The question here is which biaxial strain in the (10-10) plane brings the density of Ga3InSe2S2 (P3m1) to 4.47 g/cm³, within 0.01 g/cm³. We answer it with MACE-MPA-0+D3(BJ) calculations in MACE. The possible settings are 0, +1.2, +2.4 and +3.6 %. Runs at other values are not an option.

The search opens at 0 %, with a result of 4.55 g/cm³. Physics gives a clear hint here, since stretching a crystal usually lowers its density. As the value so far is too high, the next step is +2.4 %, which yields 4.39 g/cm³. The last two runs, joined by a straight line, reach the target at roughly +1.2 %. So the next run is at +1.2 %, the nearest setting available, giving 4.47 g/cm³. With this result inside the tolerance, the search is complete after three runs.